## Finding the strain along [111] under uniaxial stress that gives AlNi (CsCl type) a desired Drude plasma energy

To find out which strain along [111] under uniaxial stress gives AlNi (CsCl type) a Drude plasma energy of 7.056 eV, within 0.003 eV, we carry out a series of PBE calculations in VASP 6.6.1. Calculations are available only at the following settings: -1.5, 0, +1.5 and +3 %.

The search opens with a run at 0 %, which gives 7.124 eV.
The value is above the target, but a single run does not show the direction, so we try +1.5 % next and obtain 7.062 eV.
The last step went the right way but not far enough, so we go on to +3 %, which gives 7.054 eV.
The result lies within the tolerance of the target value, so no further runs are needed.
For reference, an interpolation between the runs gives about +2.63 % for exactly 7.056 eV.